Among 11 crystals that contain indium, one with a volume per atom of 14.309 Å³, within 0.400 Å³, was sought. The volume per atom was calculated for one candidate at a time with SevenNet at the SevenNet-0 level.

The mean atomic mass, already known for each candidate, is listed in the following table.

```
candidate            mean atomic mass (u)
Ga2InN3 (R3)                           49
Sc4InB2N7 (Cm)                         30
In2CuAu3 (P4mm)                       147
AlGaIn3P5 (C222_1)                     60
GaInN2 (P3m1)                          53
Sc2In (P6_3/mmc)                       68
LiIn3Fe6Sb3 (P-6m2)                    81
Al3GaIn2N6 (P31m)                      39
Al3Ga3In2N8 (Cm)                       39
Y3InN4 (Pm-3m)                         55
YSc2InN4 (Cmmm)                        44
```

In earlier results for crystals that contain indium, candidates with a higher mean atomic mass mostly showed a larger volume per atom as well. The search is directed accordingly.

A first calculation for LiIn3Fe6Sb3 gave 16.865 Å³.

A result above the target was obtained, so AlGaIn3P5 was selected, having a lower mean atomic mass of 60 u. The calculation gave 23.976 Å³.

The result for AlGaIn3P5 moved away from the target, contrary to the rule of thumb. The mean atomic mass is therefore not the only factor, and the search was continued. Since the last result was too high, a candidate with a lower mean atomic mass was taken. For Al3GaIn2N6 (39 u), 12.541 Å³ was obtained.

A linear estimate from the last two results indicated a mean atomic mass of about 42 u. The nearest remaining candidate, YSc2InN4 (44 u), yielded 12.743 Å³.

A result below the target was obtained, so Y3InN4 was selected, having a higher mean atomic mass of 55 u. The calculation gave 14.406 Å³.

This crystal is therefore the one that was sought, and the search is ended.